Strain along [001] under uniaxial stress required for a target effective electron mass in AlCuTe2 (I-42d)

The task is to find the strain along [001] under uniaxial stress at which the effective electron mass of AlCuTe2 (I-42d) reaches 0.438 mₑ, within 0.020 mₑ. This is determined by calculations with r2SCAN in VASP. Only the settings -2.25, -1.5, -0.75 and 0 % can be run.

The first run, at 0 %, gives 0.138 mₑ.
Starting from an end setting gave a result that is too low. The search therefore proceeds in the one direction left open, to -0.75 %, where the result is 0.139 mₑ.
The last step went in the right direction but not far enough, so the next run is at -1.5 %. It gives 0.211 mₑ.
The target has not yet been reached in this direction, and -2.25 % is tried next. The result is 0.450 mₑ.
The result is within the tolerance, so no further runs are needed. Total: four runs.
An interpolation between the runs places the exact value of 0.438 mₑ near -2.212 %.